This memo records a search for the biaxial strain in the (001) plane at which MnS2 (Pnnm) reaches a mean nearest-neighbour distance of 2.283 Å, give or take 0.001 Å. All runs use SevenNet-l3i5 in SevenNet. I can run the calculation at 0, +1.5, +3 and +4.5 % and at no other setting.

A first calculation at 0 % yields 2.266 Å.
Status: the value is too low. From physics, stretching a crystal usually moves its atoms apart. I therefore ran +1.5 % next, which returned 2.273 Å.
From the last two runs, a linear estimate points to about +3.6 %, so I chose +3 % as the nearest available setting. It gives 2.277 Å.
A linear estimate from the last two points puts the target near +5.2 %. I ran the closest setting, +4.5 %, and got 2.282 Å.
That meets the target within tolerance. I ended the search after four runs.